This search looks for the biaxial strain in the (100) plane that brings the in-plane stress of Al2Ga3In3N8 (Cm) to 9.96 GPa, with a tolerance of 1.00 GPa, using PET-MAD-S 1.6 calculations run in UPET. The calculations are restricted to the following settings: -3, -1.5, +1.5 and +3 %.

At -3 %, the starting point, the result is -11.93 GPa.
Because more stretching needs more tensile stress, a result that is too low tells us which side of the range to try next. We therefore choose +1.5 % and obtain 5.14 GPa.
A straight line through the last two runs reaches the target at about +2.8 %. The nearest available setting is +3 %, which gives 9.55 GPa.
This is within the tolerance of the target, so the search ends here.